Setting the maximum atomic spin moment of Ti2TaCrC4 (Cmmm) by varying the strain along [001] under uniaxial stress

The task is to find the strain along [001] under uniaxial stress at which Ti2TaCrC4 (Cmmm) has a maximum atomic spin moment of 1.52 μB, to within 0.01 μB. Each run uses PBE in VASP 6.6.1. Runs can only be done at -2, -1, 0, +1 and +2 %. Nothing in between is available.

The search begins at 0 %, with a result of 1.59 μB. This is too high, and a single run does not show which way to go. A second run at +1 % gives 1.62 μB. From a linear estimate through the last two points, the target lies near -2.3 %. The closest available setting, -2 %, yields 1.52 μB. The target of 1.52 μB is met within the tolerance, and the search finishes after three runs.